The question is at which strain along [001] under uniaxial stress the uniaxial stress of ScInCu2O4 (C2/m) reaches −1.014 GPa, within 0.200 GPa. I answered it with PBEsol calculations in SIESTA. For reference, the setup only allows runs at -1.5, -0.75, +0.75 and +1.5 %.

At +0.75 %, the first calculation comes out at 0.951 GPa.
The value so far is too high. Since more stretching needs more tensile stress, the next setting to try is −1.5 %, which gave −1.993 GPa.
Going by a straight line through the previous two points, the target should be near −0.75 %. At −0.75 %, the nearest setting on offer, the result is −1.027 GPa.
That sits within the tolerance of the target, so no further runs are needed. Total: three runs.